Which of 15 crystals of space group P3m1 that contain phosphorus has a band gap of 1.0 eV, within 0.1 eV? We calculate the band gap for one candidate at a time. Each run uses LDA in FLEUR MaX-R8.1. Before these calculations, all structures were relaxed with PBEsol. The table below lists the candidates with their known mean atomic mass.

| candidate | mean atomic mass (u) |
|---|---|
| Al6Sb3As2P | 59.0 |
| AlIn2P3 | 58.3 |
| LuZnAgP2 | 82.0 |
| Ga3As2P | 65.0 |
| AlBiAsP | 85.5 |
| Al2AsP | 40.0 |
| Al3As2P | 43.6 |
| Sr2PH | 51.8 |
| CaPb2SbP | 121.4 |
| AlSbPN | 48.4 |
| AlBPN | 20.7 |
| B2PN | 16.7 |
| Al2BSbP2 | 41.4 |
| InBP2 | 46.9 |
| In3As2P | 87.5 |

The choice is guided by earlier results for crystals of space group P3m1 that contain phosphorus. In those, the mean atomic mass and the band gap mostly move in opposite directions. A higher mean atomic mass therefore points to a smaller band gap.

The first calculation is for Sr2PH. It gives 1.5 eV. The last result is too high. We therefore try LuZnAgP2, whose mean atomic mass of 82.0 u is higher. This gives 0.3 eV. A straight line through the last two results puts the target at a mean atomic mass of about 64.4 u. Of the remaining candidates, Ga3As2P comes nearest, with 65.0 u. It gives 0.6 eV. The result is below the target. The next candidate should have a lower mean atomic mass. We take AlIn2P3, whose mean atomic mass is 58.3 u. It gives 1.0 eV. The tolerance is met. We have found the crystal we were looking for.